## Matching a wanted ionisation energy within a set of sheets that contain phosphorus

Among 11 sheets that contain phosphorus, we look for one with an ionisation energy of 5.41 eV, to within 0.03 eV. Each candidate is calculated in turn with rev-vdW-DF2, using Quantum ESPRESSO.

For each candidate the band gap is known from earlier calculations, and the values are as follows.

| candidate | form | band gap (eV) |
|---|---|---|
| CdPSe3 | single layer | 1.287 |
| B3P2N | 2 layers | 0.356 |
| Ti2Tl2AsPSe10 | 2 layers | 0.837 |
| CdPTe3 | single layer | 0.717 |
| BP | parallel, B over B | 0.334 |
| GePbPBr | 2 layers | 0.608 |
| GeP | 2 layers | 0.814 |
| PbPTe3 | single layer | 1.028 |
| FePTe3 | single layer | 0.000 |
| CdSnP2S6 | 3 layers | 1.512 |
| GeSnPI | single layer | 1.094 |

Earlier results for sheets that contain phosphorus show that those with a larger band gap mostly have a higher ionisation energy, and this guides the choice.

We start with GeP, which gives 5.21 eV. We are below the target, so we move to a larger band gap and take PbPTe3 (1.028 eV). The result is 5.31 eV. If we draw a straight line through the last two results, the target falls at a band gap of roughly 1.242 eV. The closest candidate left is CdPSe3, at 1.287 eV, which yields 5.79 eV. The straight line through the two most recent results meets the target at a band gap near 1.082 eV. So GeSnPI is next, at 1.094 eV, and it gives 5.41 eV. This is the crystal we were looking for, and the search ends here.